The aim was to find which of 12 crystals of space group Cm had a Young's modulus of 75.5 GPa, within 4.0 GPa. The Young's modulus was calculated for one candidate at a time with SevenNet-l3i5+D3(BJ) in SevenNet 0.13.0.

For each candidate, the mean nearest-neighbour distance from earlier calculations is given here.

```
candidate	mean nearest-neighbour distance (Å)
AlInO3	1.9035
AlInS3	2.3714
La4Lu2ScAlO12	2.1265
Y2SiGeO7	1.7893
W3MoSe2S6	2.4249
Mg4ZnCdTe6	2.7398
Sb6Te6Se2S	2.9192
Al3In5As4P4	2.4749
Bi2Sb2Te3Se3	2.8975
GaIn5Sb3As3	2.6414
BiSb3Te4S2	2.9224
AlInSe3	2.5101
```

For crystals of space group Cm, earlier results indicated that the Young's modulus is mostly lower where the mean nearest-neighbour distance is larger. This was used to pick candidates. The first candidate was La4Lu2ScAlO12, with a Young's modulus of 140.3 GPa. Being too high, this pointed to a crystal with a larger mean nearest-neighbour distance. The choice was Mg4ZnCdTe6, with 2.7398 Å, and it gave 31.6 GPa. A linear estimate from the last two results placed the target near a mean nearest-neighbour distance of 2.4921 Å. The closest remaining candidate was Al3In5As4P4, at 2.4749 Å, which gave 77.5 GPa. With this, the crystal matching 75.5 GPa had been found, after three runs.